The question here is at which strain along the line at right angles to a shortest lattice vector under uniaxial stress the film height of ZrMo2O8 (single layer) reaches 6.856 Å, within 0.008 Å. We'll answer it with PBEsol calculations in Quantum ESPRESSO. The runs are limited to 0, +0.8, +1.6 and +3.2 %, with nothing in between.

We start at +1.6 % and get 6.883 Å. That's too high, and from one run we can't tell which way to go, so we try +0.8 %. It gives 6.904 Å.

If you draw a straight line through the last two points, it reaches the target near +2.63 %. So we go to +3.2 %, the closest available, and get 6.841 Å. Neither +1.6 % nor +3.2 % gets within the tolerance of the target, even though 6.856 Å falls between their results and there is no setting in between. Of the two, +3.2 % comes closest, at 6.841 Å. Drawing a line between them, we'd expect to reach the target near +2.63 %.